To establish the strain along [0001] under uniaxial stress that gives Zr2Hf2N3 (R3m) a transverse strain of 0.379 % (tolerance 0.040 %), a series of PET-MAD-S 1.6 calculations was performed with UPET 0.3.1. Runs are available at -1.6, -0.8, +0.8 and +1.6 % and at no other settings.

The first calculation, at +0.8 %, gave −0.193 %. The next setting, −1.6 %, was selected on physical grounds: the value so far was too low, and a crystal that is stretched in one direction usually shrinks across it. This run gave 0.403 %. With this value inside the tolerance, the search was concluded.